Here we search for the share of Tl replaced by Mg at which the Debye temperature of YTl (CsCl type) equals 266.3 K to within 4.0 K, using PBEsol in Quantum ESPRESSO. We can only run the calculation at 0, 33.3, 66.7 and 100 %.

The starting point is 33.3 %, with a result of 222.9 K. The result is too low, and with just one run the direction is unclear. We therefore try 66.7 %, which gives 252.9 K. That moved in the right direction, though not far enough. The next run is at 100 %, further on, and gives 274.1 K. Neither 66.7 % nor 100 % gets within the tolerance of the target, although 266.3 K sits between their results and the two settings are neighbours. The closer result belongs to 100 %, at 274.1 K. Drawing a straight line between the two results, the target would be reached at about 88 %.